This search covers 10 crystals of three elements. The target is an effective electron mass of 0.24 mₑ, within 0.01 mₑ, calculated with r2SCAN in VASP 6.6.1 for one candidate at a time.

For each candidate, previous calculations provide the minimum direct gap, as shown below.

| candidate | minimum direct gap (eV) |
|---|---|
| NaAgS (I4/mmm) | 2.872 |
| Mg3ZnSe4 (P4/mmm) | 1.283 |
| Si6GeC5 (P31m) | 1.864 |
| Si3Sn3N8 (Pm) | 1.961 |
| K2CuSb (Cmcm) | 1.496 |
| MgSnO3 (R-3) | 3.735 |
| In2Si2O7 (Fd-3m) | 3.145 |
| Si4Ge5Sn (Cm) | 0.800 |
| Sc2InN3 (P-3m1) | 2.493 |
| Sr6HfO8 (Fm-3m) | 4.097 |

Earlier results for crystals of three elements show that those with a larger minimum direct gap mostly have a larger effective electron mass. This guides the choice of candidates.

1. Starting with Si3Sn3N8, the result is 0.31 mₑ.
2. This is too high, so a crystal with a smaller minimum direct gap is taken next: Mg3ZnSe4, whose minimum direct gap is 1.283 eV. It gives 0.27 mₑ.
3. As the value is above the target, Si4Ge5Sn is tried next, having a smaller minimum direct gap (0.800 eV). It yields 0.24 mₑ.

With the target at 0.24 mₑ, this result is close enough, and the search concludes with this crystal.